# Finding the biaxial strain in the (110) plane that gives C (Ia-3) the wanted density

Using Tersoff in LAMMPS 22 Jul 2025, I searched for the biaxial strain in the (110) plane at which the density of C (Ia-3) equals 3.68 g/cm³, within a tolerance of 0.02 g/cm³. Only the settings -2.4, -1.2, 0, +1.2 and +2.4 % can be run, and no values in between.

At −1.2 %, the first calculation gave 3.75 g/cm³. It is known that stretching a crystal usually lowers its density. As the value was too high, the next run used +1.2 %, and the result was 3.60 g/cm³. A linear estimate from the last two runs places the target at about −0.1 %. I ran the nearest available setting, 0 %, and obtained 3.67 g/cm³. As this is within the tolerance, no further runs were needed. The search took three runs in total.

The following table summarises each run in turn, from first to last.

```json
[
  {"strain (%)": -1.2, "density (g/cm³)": 3.75},
  {"strain (%)": 1.2, "density (g/cm³)": 3.60},
  {"strain (%)": 0, "density (g/cm³)": 3.67}
]
```